We search 11 tantalum-doped crystals that contain nitrogen for a change in volume per atom of −0.739 %, allowing 0.060 % either way. One candidate at a time, the change in volume per atom is calculated with PET-OMat-S in UPET 0.3.1. Here are the values of distance to the site's neighbours for the candidates, known from earlier calculations.

| candidate | crystal structure | defect | mean distance to neighbours (Å) |
|---|---|---|---|
| NbN | NiAs type | Ta-doped, cell of 36 atoms | 2.2102 |
| HfTiN2 | P4/mmm | Ta-doped, cell of 32 atoms | 2.2009 |
| Hf5VC2N4 | Cm | Ta-doped, cell of 36 atoms | 2.2406 |
| Mg3WN4 | Pmn2_1 | Ta-doped, cell of 32 atoms | 1.9535 |
| ZrHfTiN3 | P3m1 | Ta-doped, cell of 24 atoms | 2.2397 |
| HfNbCN | R3m | Ta-doped, cell of 28 atoms | 2.2351 |
| VMoN2 | P-6m2 | Ta-doped, cell of 36 atoms | 2.1493 |
| NbCrN | P4/nmm | Ta-doped, cell of 24 atoms | 2.1760 |
| Hf4C3N | Pm-3m | Ta-doped, cell of 32 atoms | 2.2690 |
| Zr2Hf2CN3 | R-3m | Ta-doped, cell of 32 atoms | 2.2505 |
| Hf4CN3 | Cmmm | Ta-doped, cell of 32 atoms | 2.2692 |

Among tantalum-doped crystals that contain nitrogen, a larger distance to the site's neighbours usually goes with a smaller change in volume per atom, according to earlier results. This helps us decide which candidate to try next.

We begin with Ta-doped Mg3WN4, which gives 0.609 %.

The result is above the target. We therefore move to a larger distance to the site's neighbours and try Ta-doped VMoN2 (2.1493 Å), which gives 1.398 %.

The result for Ta-doped VMoN2 moved away from the target, against the rule of thumb, so distance to the site's neighbours is not all that matters. The search goes on. We are too high, which points to a crystal with a larger distance to the site's neighbours. With 2.2690 Å, Ta-doped Hf4C3N fits, and it gives −0.741 %.

This is the crystal that meets the target, found after three runs.